Finding the biaxial strain in the (10-10) plane that gives LaCuO2 (R-3m) a wanted minimum direct gap

We determine the biaxial strain in the (10-10) plane for which the minimum direct gap of LaCuO2 (R-3m) equals 2.60 eV within 0.01 eV, and we do so by running PBEsol calculations in CP2K 2026.2. For the geometry, we rely on a prior relaxation with HSE06. We can only run the calculations at -1.6, -0.8, 0, +0.8 and +1.6 %.

We begin with a run at −0.8 %, which gives 2.48 eV. Because the result is too low and one run gives no direction, we add a run at +0.8 %, which yields 2.58 eV. Since the last step brings us closer without reaching the target, we go on to +1.6 %, which gives 2.60 eV. With 2.60 eV at +1.6 %, the search reaches its target. It needs three runs.